Using PBEsol in the unnamed code, we compute the minimum optical phonon frequency of 11 crystals of two elements one by one until a candidate reaches 49.41 cm⁻¹ within 5.00 cm⁻¹. The following table collects the bulk modulus of each candidate as obtained in earlier calculations.

| candidate | structure | bulk modulus (GPa) |
|---|---|---|
| Nb2Mo3 | R-3m | 240.28 |
| In3Te4 | Fd-3m | 41.92 |
| Th3Pb2 | P4/mbm | 80.14 |
| NbN | NiAs type | 342.15 |
| CuAg | WC type | 136.06 |
| NbW | Cmmm | 251.66 |
| NbAl5 | R-3c | 111.78 |
| TaW3 | Cmmm | 292.41 |
| TiO2 | P2_1/c | 196.77 |
| PdSe2 | Pa-3 | 95.40 |
| Ta3Pt | Pm-3n | 242.47 |

We select candidates using earlier results for crystals of two elements, in which a higher bulk modulus mostly accompanies a higher minimum optical phonon frequency.

For TaW3, the first candidate, the calculation gives 95.88 cm⁻¹. This is too high, so we turn to a crystal with a lower bulk modulus: Nb2Mo3, with a bulk modulus of 240.28 GPa, gives 199.27 cm⁻¹. The rule of thumb fails for Nb2Mo3, whose result lies further from the target. The bulk modulus alone thus does not determine the result, and we continue. To bring the value down, we move to In3Te4, which has a lower bulk modulus (41.92 GPa). Its result is 16.62 cm⁻¹. A straight line through the last two results puts the target at a bulk modulus of about 77.53 GPa. Of the remaining candidates, Th3Pb2 comes closest (80.14 GPa) and gives 50.10 cm⁻¹. This crystal fulfils the criterion, which concludes the search.